### Search among crystals that contain magnesium for a target c-axis product of resistivity and mean free path

Calculations with r2SCAN in the unnamed code were made, one candidate at a time, to find which of 11 crystals that contain magnesium had a c-axis product of resistivity and mean free path of 21.098 ×10⁻¹⁶ Ω m² within 1.000 ×10⁻¹⁶ Ω m². The table below lists the volume per atom of each candidate, taken from earlier calculations.

```
candidate,structure,volume per atom (Å³)
MgPd3,I4/mmm,15.235
SrMg2AlIn,I4mm,26.873
BaMgAl3,I-4m2,25.213
MgZn2Cu,P4/mmm,14.634
BaMgIn3,I-4m2,29.515
Y3Mg2Sn,P-3m1,26.755
SrMg2ZnIn,I4mm,26.018
SrMg2InSn,I4mm,27.939
Mg2Ni3B,R-3m,11.500
MgTaPt2,P4/mmm,15.823
MgRu,WC type,15.129
```

Earlier results for crystals that contain magnesium showed that those with a larger volume per atom mostly had a larger c-axis product of resistivity and mean free path. This guided the choice of candidates.

The first candidate was MgRu, with a c-axis product of resistivity and mean free path of 10.214 ×10⁻¹⁶ Ω m².

The value was below the target. A larger volume per atom was needed, and MgPd3, at 15.235 Å³, gave 20.526 ×10⁻¹⁶ Ω m².

The crystal sought had been found, after two runs.